To find the biaxial strain in the (001) plane at which Mo4Te5S3 (Pm) attains a mean nearest-neighbour distance of 2.5285 Å, within 0.0010 Å, we performed a series of PBE+D3(BJ) calculations with GPAW. Since runs are possible only at -1.5, 0, +1.5 and +3 %, the answer is restricted to these values.

Starting at -1.5 %, we obtain 2.5191 Å. It is known that stretching a crystal usually moves its atoms apart. As the current result was too low, this pointed to 0 % as the next setting, and the run there gave 2.5278 Å. The result is thus within the tolerance, and the search concluded after two runs in total.